The biaxial strain in the (001) plane at which the volume per atom of AuSn2Sb2 (Aea2) attains 25.185 Å³, within 0.040 Å³, was located by means of PBEsol calculations in the unnamed plane-wave code. Runs are available at -2, -1, 0, +1 and +2 % and at no other settings.

At 0 %, the initial run gave a value of 25.385 Å³.

It is known that stretching a crystal usually gives it more volume. With the current value too high, the search moved to -1 %, where the result was 25.188 Å³.

With this value inside the tolerance, the search was concluded.